The aim is to identify which of 11 crystals that contain oxygen has a minimum direct gap of 11.489 eV, to within 0.200 eV. The minimum direct gap is calculated with GLLB-SC in GPAW 26.7.0, one candidate at a time. The calculations were performed on crystal structures that had first been relaxed with r2SCAN+rVV10.

Values of the mean atomic mass, available beforehand for every candidate, are collected in the table below.

| candidate | structure | mean atomic mass (u) |
|---|---|---|
| ZnSnO2 | P4mm | 54.0 |
| B2O3 | R-3c | 13.9 |
| Hg2MoO4 | C2/c | 80.2 |
| PbO | Pbcm | 111.6 |
| PbO | P4/nmm | 111.6 |
| SnO | Pmn2_1 | 67.4 |
| CO2 | rutile | 14.7 |
| MoO3 | Pnma | 36.0 |
| HfSnO3 | R-3 | 69.0 |
| GeO | P4/nmm | 44.3 |
| MoO3 | P2_1/m | 36.0 |

In selecting candidates, use is made of the observation, based on earlier results for crystals that contain oxygen, that a higher mean atomic mass is mostly associated with a smaller minimum direct gap. As the first candidate, PbO (Pbcm) is calculated, yielding a minimum direct gap of 4.086 eV. The result is below the target, which points to a crystal with a lower mean atomic mass. For CO2, with a mean atomic mass of 14.7 u, the value obtained is 11.524 eV. The result matches the target of 11.489 eV within the tolerance, so this crystal is identified as the one sought.